# Pressure required for a given lattice parameter a of InTe (rock salt)

Calculations with r2SCAN+D3(BJ) in GPAW determine which pressure brings the lattice parameter a of InTe (rock salt) to 6.153 Å, within 0.004 Å. The settings at which a run can be performed are 0, 0.5, 1 and 2 GPa, and no intermediate values are available.

A first calculation at 0 GPa gives 6.175 Å. So far the result is too high. It is known that pressure usually shortens the lattice parameters. The next setting is therefore 1 GPa, and it yields 6.136 Å. A straight line through the two latest results gives about 0.56 GPa. The nearest setting that can be used is 0.5 GPa. It gives 6.155 Å. The result matches 6.153 Å within the tolerance. The search ends here.